Among 10 crystals of three elements, I want one whose maximum zone-centre phonon frequency without LO shift is 187.2 cm⁻¹, within 7.0 cm⁻¹. I run PET-OMat-S in UPET 0.3.1, one candidate after another.

From previous calculations, the candidates have the following volumes per atom:

| candidate | structure | volume per atom (Å³) |
|---|---|---|
| Pd8Si5Ge3 | Cm | 15.7 |
| Ta2NbN3 | Pmc2_1 | 11.6 |
| TiTaMo2 | P4/mmm | 16.4 |
| NaFeAs | P4/nmm | 18.1 |
| BaGa4Cu3 | P4/mmm | 19.3 |
| MnWSb2 | P-3m1 | 21.1 |
| Ti3Cu2Mo | P-3m1 | 14.9 |
| FeCo3Ni | R3m | 11.0 |
| ZrTiSi2 | Pmmm | 16.5 |
| MnCoPb | P6_3/mmc | 16.0 |

Earlier results for crystals of three elements show that those with a larger volume per atom mostly have a lower maximum zone-centre phonon frequency without LO shift. I use this to choose candidates.

ZrTiSi2 comes first. It gives 372.3 cm⁻¹.

Too high. Moving to a larger volume per atom, the next choice is MnWSb2 (21.1 Å³), which yields 183.1 cm⁻¹.

That is the crystal sought. I needed two runs to find it.